Goal: find the biaxial strain in the (001) plane at which Mg2Zn3O5 (Imm2) has a volume per atom of 11.872 Å³, within 0.005 Å³. We use r2SCAN calculations in VASP 6.6.1. Values are available at -1, -0.5, 0, +0.5 and +1 %. Other settings have no entries.

At 0 %, the first run gives 11.835 Å³.
The last value was too low. It is known that stretching a crystal usually gives it more volume. The next run therefore uses +1 %, and the result is 11.886 Å³.
By a straight line through the last two points, the target lies at about +0.73 %. Nearest setting: +0.5 %. Result: 11.862 Å³.
There is no setting within the tolerance. The target, 11.872 Å³, lies between the results for +0.5 % and +1 %. No other setting falls between these two. Of the two, +0.5 % is closer, with 11.862 Å³. A linear estimate for the target is about +0.71 %.